Finding the biaxial strain in the (001) plane that gives In2SbAs (P-4m2) a target density

The aim of this search is to find the biaxial strain in the (001) plane at which the density of In2SbAs (P-4m2) reaches 5.42 g/cm³, within 0.01 g/cm³. Each run is a PBE calculation in GPAW. No run can be made at settings other than 0, +1, +2 and +3 %.

The starting point is +3 %, and the result there is 5.28 g/cm³. The next setting follows from the fact that stretching a crystal usually lowers its density. Since the value so far is too low, the run is made at +2 %, and the result is 5.32 g/cm³. A linear estimate from the last two results places the target near -0.5 %. The next run is therefore at 0 %, the closest setting available, and it gives 5.42 g/cm³. This result is within the tolerance, so the search ends here.